The search covers 12 crystals of space group P6_3/mmc. For each candidate, the unnamed code calculates the density with PBEsol. The target is 7.359 g/cm³, with a tolerance of 0.200 g/cm³.

For all candidates, the mean atomic mass is known in advance. It is listed in the following table.

| candidate | mean atomic mass (u) |
|---|---|
| Zr2Al3C4 | 35 |
| Hf2SN2 | 83 |
| Ti2Ga | 55 |
| Ti2Al | 41 |
| Ti3Sn | 66 |
| Mn3Sn | 71 |
| SrMg2 | 45 |
| Ti2In | 70 |
| MgAg3 | 87 |
| MoP | 63 |
| AgAuSe | 128 |
| YTi2N | 50 |

In earlier results for crystals of space group P6_3/mmc, the mean atomic mass and the density mostly rise together. Candidates with a higher mean atomic mass are therefore expected to have a higher density. This guides the choice. YTi2N is calculated first. It gives 5.156 g/cm³. The target is higher than this result. The next choice is Mn3Sn, whose mean atomic mass is higher, at 71 u. It gives 8.888 g/cm³. The linear estimate through the last two points is a mean atomic mass of about 62 u. No remaining candidate matches it exactly. MoP is nearest, at 63 u, and gives 7.453 g/cm³. This crystal meets the tolerance. The search among candidates is complete.